A search was made for the biaxial strain in the (0001) plane that brought the volume per atom of WMoS2O2 (P-6m2) to 14.767 Å³, within 0.030 Å³, using calculations with PBE+D3(BJ) in GPAW. No settings other than -1, 0, +1 and +2 % could be used for the runs.

The first run, at 0 %, gave 14.298 Å³.
The current value was too low, and because stretching a crystal usually gives it more volume, the search turned to the side this implied. At +2 % the result was 14.767 Å³.
This value satisfied the tolerance set for the target, and the search finished after two runs in total.